Control of the band gap of LuVO4 (I4_1/amd) through the strain along [001] under uniaxial stress

To find the strain along [001] under uniaxial stress that gives LuVO4 (I4_1/amd) a band gap of 2.814 eV within 0.006 eV, I ran a series of LDA calculations with GPAW 26.7.0. The geometry of each crystal comes from a prior relaxation with r2SCAN. I could run the calculations only at the following settings: -1.2, 0, +1.2 and +2.4 %.

The first run, at 0 %, gave 2.833 eV.

Too high a value and no indication of direction led to a second run, at +1.2 %, which yielded 2.803 eV.

The search ended without a match. The target of 2.814 eV falls between the results for the neighbouring settings 0 % and +1.2 %, but both lie outside the tolerance. I report +1.2 % as the closest, at 2.803 eV, and linear interpolation places the target near +0.8 %.